### Screening crystals of space group R-3m for a target minimum optical phonon frequency

Sequential r2SCAN+rVV10 calculations in VASP are used to identify, among 10 crystals of space group R-3m, a crystal with a minimum optical phonon frequency of 54 cm⁻¹ within 7 cm⁻¹.

From earlier calculations, the candidates have the following mean nearest-neighbour distances:

```
candidate	mean nearest-neighbour distance (Å)
NbSe2	2.6028
Ca2N	2.4205
GeBi2Te4	3.0303
TaS2	2.4684
NbS2	2.4751
NbO2	2.0674
Sc2Se3	2.6522
Sb2Se3	2.8332
Sb2TeSe2	2.8801
HfNCl	2.3107
```

For crystals of space group R-3m, a lower minimum optical phonon frequency is mostly found together with a larger mean nearest-neighbour distance, according to earlier results. Candidates are chosen accordingly.

1. The first candidate, NbSe2, gives a minimum optical phonon frequency of 150 cm⁻¹.
2. Since the result is too high, the next candidate has a larger mean nearest-neighbour distance. GeBi2Te4, with 3.0303 Å, gives 29 cm⁻¹.
3. A straight line through the last two results places the target at a mean nearest-neighbour distance of about 2.9420 Å. The closest remaining candidate is Sb2TeSe2 (2.8801 Å), which gives 52 cm⁻¹.

As this result lies within tolerance of the target value, this crystal is the one sought.